How the biaxial strain in the (001) plane can be chosen to give Be3CdO4 (Pm) a required band gap

In this example we ask at which biaxial strain in the (001) plane the band gap of Be3CdO4 (Pm) reaches 1.856 eV, within 0.010 eV. We answer the question with calculations using PBEsol in VASP 6.6.1. The available settings are limited to -1.5, 0, +1.5 and +3 %, and the answer must be sought among these.

We begin at 0 % and obtain 1.705 eV. The value is below the target, but one run alone does not show which way to move. A second run at +3 % yields 1.851 eV. This is within the tolerance of the target, so the search ends here after two runs.